At which strain along [0001] under uniaxial stress does the density of HfTiS4 (P-3m1) reach 4.77 g/cm³, within 0.01 g/cm³? We answer this with r2SCAN+rVV10 calculations in VASP 6.6.1. We pick the answer from -1.2, 0, +1.2 and +2.4 %, because those are the only settings we can run.

We begin with 0 %, which gives 4.72 g/cm³. With the value too low, we turn to -1.2 %, because stretching a crystal usually lowers its density. This run gives 4.77 g/cm³. This lies within the tolerance, so the search stops here after two runs.